Selecting crystals of two elements by longitudinal speed of sound

Goal: find, among 11 crystals of two elements, a crystal whose longitudinal speed of sound is within 0.100 km/s of 4.706 km/s. The longitudinal speed of sound of each candidate is calculated separately with MS2 in GPAW 26.7.0. The candidates and their volumes per atom, as obtained in earlier calculations, are as follows.

| candidate | volume per atom (Å³) |
|---|---|
| MgO (rock salt) | 9.3 |
| AgCl (rock salt) | 21.2 |
| CdTe (wurtzite) | 34.2 |
| PbSe (rock salt) | 28.7 |
| NbMo (CsCl type) | 16.5 |
| CdSe (wurtzite) | 28.5 |
| PbS (rock salt) | 26.2 |
| Mg2Sn (antifluorite) | 25.8 |
| GaAs (zinc blende) | 23.0 |
| InP (zinc blende) | 25.6 |
| AlSb (zinc blende) | 29.3 |

Earlier results for crystals of two elements show that those with a larger volume per atom mostly have a lower longitudinal speed of sound. This guides the choice of candidates.

For CdSe, the first candidate, the longitudinal speed of sound comes out at 3.561 km/s. The result falls short of the target. Moving to a smaller volume per atom, we take InP (25.6 Å³), which gives 4.919 km/s. The last two results, on a straight line, place the target near a volume per atom of 26.1 Å³. We take PbS, the closest of the rest at 26.2 Å³, and obtain 3.667 km/s. Below target, so the search moves to Mg2Sn, with a smaller volume per atom (25.8 Å³), and obtains 4.716 km/s. The search therefore ends: this is the crystal sought.